**Finding a target electron affinity among sheets that contain germanium**

The goal is a crystal with an electron affinity of 4.31 eV. A deviation of up to 0.06 eV is accepted. There are 13 sheets that contain germanium to choose from. We calculate them one by one with PBE in GPAW. All structures were first relaxed with rev-vdW-DF2. The calculations here used those structures. Earlier calculations provide the band gap for each candidate, as listed in the table.

```
candidate	form	band gap (eV)
Sc2Ge2S5	2 layers	1.00
GeSnSb4Te8	2 layers	0.40
MnGeP2Se6	2 layers	0.58
Ge2NCl	2 layers	0.90
TiGeO3	single layer	1.77
GeBi2Te4	single layer	1.08
GeC	turned 180°, C over C	1.73
Ge2PBr	single layer	1.20
GeS	2 layers	1.49
GePbS3	single layer	2.24
Ge2SeS	single layer	1.29
GeI2	4 layers	2.00
Ge2Sb2S5	2 layers	0.46
```

The choice follows a trend seen in earlier results for sheets that contain germanium. Those with a larger band gap mostly have a smaller electron affinity. GeI2 is calculated first. It gives 3.78 eV. The result is too low. We turn to a smaller band gap and choose GeS (1.49 eV). It yields 3.42 eV. The calculation for GeS moved away from the target. So the rule based on the band gap does not always hold. The search proceeds. Since the result is too low, MnGeP2Se6 comes next. Its band gap of 0.58 eV is smaller. The calculation gives 4.37 eV. This is the crystal that was looked for. The search took three runs.